Screening of crystals of space group R32 that contain oxygen for a target elastic constant C11

The task is to find, among 11 crystals of space group R32 that contain oxygen, one whose elastic constant C11 equals 255.5 GPa within 10.0 GPa. Each candidate is calculated in turn with SevenNet at the SevenNet-0 level.

Earlier calculations have given the formation energy for every candidate. These values are collected below.

```
candidate,formation energy (eV/atom)
AlInO3,-2.226
ScAlO3,-3.253
RbZn2BBr2O3,-1.817
SrY2B2O7,-2.979
YTlO3,-2.111
ScGaO3,-2.678
MgTiO3,-2.955
MgGeO3,-2.102
ScInO3,-2.561
TiAlO3,-2.924
RbZn2BCl2O3,-1.896
```

The choice is guided by earlier results for crystals of space group R32 that contain oxygen, in which the elastic constant C11 is mostly lower where the formation energy is higher.

For ScAlO3, the first candidate, an elastic constant C11 of 345.8 GPa is calculated. Too high a value calls for a higher formation energy, and TiAlO3, with -2.924 eV/atom, is calculated next, yielding 332.6 GPa. The value exceeds the target. Next, ScInO3 is chosen for its higher formation energy (-2.561 eV/atom), and 256.9 GPa is obtained. The crystal looked for is thus identified, its result matching the target of 255.5 GPa.